On the pressure required for a given lattice parameter a in GePBr (P6_3mc)

Using VASP and r2SCAN+D3(BJ), a series of runs was performed on GePBr (P6_3mc) to locate the pressure at which its lattice parameter a equals 3.5689 Å within 0.0020 Å. The available settings are limited to 0, 1, 2 and 3 GPa.

A first calculation at 0 GPa gives a value of 3.6147 Å. The result up to this point is too high. Given that pressure usually shortens the lattice parameters, the setting 2 GPa is taken next, and it gives 3.5838 Å. The last two runs, joined by a straight line, point to approximately 3.0 GPa. At 3 GPa, the closest available setting, the value is 3.5702 Å. This agrees with the target of 3.5689 Å within the tolerance, and the search ends after three runs.